A target mean nearest-neighbour distance among crystals that contain aluminium

Which of these 15 crystals that contain aluminium has a mean nearest-neighbour distance of 2.6672 Å, give or take 0.0300 Å? We go through them one by one, computing the mean nearest-neighbour distance with SevenNet-l3i5 in SevenNet 0.13.0. To guide the choice, this is the mean atomic mass of every candidate, already known:

| candidate | structure | mean atomic mass (u) |
|---|---|---|
| AlInP2 | P3m1 | 50.94 |
| Cs3AlF6 | Fm-3m | 53.97 |
| Al4CoNiPt2 | Pm | 76.96 |
| Al7Co4Ag3 | P3m1 | 53.44 |
| AlInS3 | R32 | 47.60 |
| YScAl2O6 | Imm2 | 28.38 |
| Ga3AlN4 | Cm | 36.52 |
| Al3GaPb2O8 | P1 | 49.50 |
| LiAlO2 | Pna2_1 | 16.48 |
| ScAlN2 | P4/mmm | 24.99 |
| AlInAs2 | P-3m1 | 72.91 |
| AlCuWMo | F-43m | 92.58 |
| MnAlFe2 | Heusler | 48.40 |
| Al4C3 | R-3m | 20.57 |
| AlIn5N6 | Cm | 57.09 |

So, going by earlier results for crystals that contain aluminium, a higher mean atomic mass mostly means a larger mean nearest-neighbour distance, and that is how the candidate is chosen. We start with Al7Co4Ag3, and its mean nearest-neighbour distance comes out as 2.5318 Å. The value is too low. The next choice is therefore AlIn5N6, which has a higher mean atomic mass of 57.09 u, and its result is 2.0847 Å. For AlIn5N6 the rule of thumb fails, and the result drifts away from the target. So the mean atomic mass isn't everything, and we carry on. Since that is too low, AlCuWMo, with a higher mean atomic mass of 92.58 u, is next. Result: 2.6792 Å. So the search stops here, since this crystal is the one we were after, found after three runs.